# Tuning the band gap of AlBN2 (P-3m1) through the pressure

At which pressure does AlBN2 (P-3m1) reach a band gap of 2.10 eV, within 0.02 eV? This is answered with PBE+D3(BJ) calculations in VASP 6.6.1. Only the settings 0, 0.5, 1 and 2 GPa are available for calculation.

A first calculation at 1 GPa gives 1.94 eV. The value is too low. The direction is not yet known, so a further run is made at 0.5 GPa. It yields 2.00 eV. Drawing a straight line through the last two runs gives about -0.33 GPa. At 0 GPa, the nearest available setting, the result is 2.10 eV. This is within the tolerance. The search is complete.